The search concerned YTaO4 (P2/c): at which biaxial strain in the (001) plane would its mean nearest-neighbour distance be 1.9842 Å, within 0.0004 Å? It was carried out with PBE in SIESTA 5.4.2. No settings other than -2.25, -1.5, -0.75 and 0 % could be used for the runs.

Starting at 0 %, the calculation gave 1.9893 Å. Because stretching a crystal usually moves its atoms apart, and the value up to this point was too high, -0.75 % was taken as the next setting. It yielded 1.9867 Å. A straight line through the last two runs reached the target at about -1.47 %. The nearest available setting was -1.5 %, which gave 1.9840 Å. This lay within the tolerance of the target, and the search ended there after three runs.

The runs described above are listed in the table below in the order in which they were carried out.

```
strain (%)  mean nearest-neighbour distance (Å)
0                                        1.9893
-0.75                                    1.9867
-1.5                                     1.9840
```